### Locating the strain along [1-100] under uniaxial stress at which TiNbAlC (P-3m1) attains a prescribed mean nearest-neighbour distance

Calculations with PET-OMat-S in UPET are used to determine the strain along [1-100] under uniaxial stress at which TiNbAlC (P-3m1) attains a mean nearest-neighbour distance of 2.3387 Å, to within 0.0002 Å. It should be kept in mind that the available settings are restricted to -1.2, 0, +1.2 and +2.4 %, and no calculation can be performed between or beyond them.

A first calculation at 0 % yields 2.3376 Å.

It is known that stretching a crystal usually moves its atoms apart. With the current value too low, this fixes the side on which the search must continue, and the run with +2.4 % returned 2.3387 Å.

This meets the target 2.3387 Å within the tolerance, which concludes the search after two runs.